Among 12 crystals that contain zinc, we look for one with a formation energy of -0.364 eV/atom, within 0.020 eV/atom. The formation energy is calculated with SOGGA in VASP for one candidate after another. We start from values of volume per atom that were already calculated for every candidate:

| candidate | structure | volume per atom (Å³) |
|---|---|---|
| ZnHg2PbTe4 | R3m | 34.82 |
| Zn2BeSeS2 | I-4m2 | 18.25 |
| ZnTe | P6_422 | 24.74 |
| ZnCu2GeSe4 | I-42m | 21.18 |
| ZnTe | rock salt | 22.23 |
| Zn2CdSeS2 | I-4m2 | 21.82 |
| Mg2Zn3TeSe4 | R3m | 24.81 |
| Zn3BeSeS3 | R3m | 18.42 |
| ZnTe | zinc blende | 27.59 |
| Cu2ZnSnSe4 | I-4 | 22.42 |
| MgZn3SeS3 | R3m | 20.61 |
| ZnTe | wurtzite | 27.60 |

Among crystals that contain zinc, a larger volume per atom has mostly gone together with a higher formation energy in earlier results, and this guides our choice.

First we calculate ZnHg2PbTe4 and find -0.125 eV/atom.

This is too high, so we turn to a crystal with a smaller volume per atom: ZnTe (wurtzite), whose volume per atom is 27.60 Å³. It gives -0.345 eV/atom.

That is close enough to the target of -0.364 eV/atom, so this crystal is our answer.